We want to find the biaxial strain in the (0001) plane at which the volume per atom of Cd2AsCl (R3m) comes to 27.882 Å³, to within 0.030 Å³, and use WC calculations in SIESTA 5.4.2 for this purpose. We cannot choose the setting freely, because runs are possible only at 0, +0.8, +1.6 and +2.4 %.

The search begins at 0 %, where the value is 27.826 Å³.
As stretching a crystal usually gives it more volume, and the present value is too low, the search moves towards +1.6 %. With this setting we obtain 28.154 Å³.
The target is now enclosed by the runs at 0 % and +1.6 %. A run at +0.8 %, in between, gives 27.977 Å³.
The search therefore ends without a setting that reaches the target within the tolerance. The results for 0 % and +0.8 %, which sit next to each other in the range, bracket the target of 27.882 Å³, but both lie outside the tolerance. The best we can report is 0 %, with 27.826 Å³, and a linear interpolation places the target at roughly +0.30 %.